Our aim was to tune the biaxial strain in the (0001) plane until the mean nearest-neighbour distance of WC (WC type) came within 0.0030 Å of 2.2023 Å. All runs were done in UPET with PET-OMat-S. The runs were limited to -4.5, -3, -1.5 and 0 %, so no other settings were available to us.

We started at −1.5 % and got 2.1970 Å.

So far the value is too low. We know that stretching a crystal usually moves its atoms apart, so the next step was 0 %, which gave 2.2107 Å.

So the search ends without a match. The results for the neighbouring settings −1.5 % and 0 % bracket 2.2023 Å, but both are outside the tolerance. We report −1.5 %, which is closest with 2.1970 Å. A straight-line estimate between the two gives about −0.9 %.